Using PBEsol in VASP 6.6.1, I looked for the biaxial strain in the (111) plane at which the density of CoSi2 (fluorite) equals 5.19 g/cm³ to within 0.01 g/cm³. The settings available to me were limited to -1.5, -1, -0.5 and 0 %.

The first calculation, at −1 %, comes out at 5.16 g/cm³. So far the value was too low. It is well established that stretching a crystal usually lowers its density, so the next setting to try was −1.5 %, and it gave 5.19 g/cm³. Since this is within the tolerance, there was no need for another run.